### Selection of a crystal with a given effective hole mass from crystals of four elements

Using CP2K 2026.2 and PBE, the effective hole mass is calculated for candidates from a set of 12 crystals of four elements, one at a time, until a value within 0.06 mₑ of 1.24 mₑ is found. Atomic positions and cell parameters were taken from a preceding r2SCAN relaxation.

The candidates and their band gap, as obtained in earlier calculations:

```
candidate           band gap (eV)
Mg2Zn3CdO6 (Cm)              1.04
LuHf2TaO8 (I-4)              3.86
YScBN3 (Pm)                  0.90
Si2GeSnO8 (P3m1)             3.00
Ca2ZrHfO6 (Fm-3m)            3.50
LaYMgO4 (I4mm)               2.75
LiTi2BiO6 (R3)               2.71
LaYH6O6 (P-6)                3.92
YSc2Al3N6 (Cm)               1.05
Ca2TiSnO6 (P4/mmm)           1.83
NaLaHf2O6 (Imm2)             4.06
AlGaIn4N6 (Cm)               0.50
```

Among crystals of four elements, a larger band gap has mostly gone with a larger effective hole mass in earlier results. The next candidate is chosen on this basis.

For LiTi2BiO6, the first crystal calculated, the effective hole mass comes out as 2.08 mₑ. To lower the result, YScBN3 is chosen, whose band gap is smaller (0.90 eV). Its value is 1.11 mₑ. From a linear estimate, the target corresponds to a band gap near 1.14 eV. YSc2Al3N6, with 1.05 eV, is the nearest remaining choice and gives 0.81 mₑ. For YSc2Al3N6, the deviation from the target increased, against the expected tendency. This shows that band gap is not the only factor. The search proceeds. Since the value falls short of the target, the search moves to a larger band gap. Ca2TiSnO6, at 1.83 eV, gives 1.21 mₑ. The result agrees with the target of 1.24 mₑ within the tolerance. This crystal is therefore the one sought, found after four runs.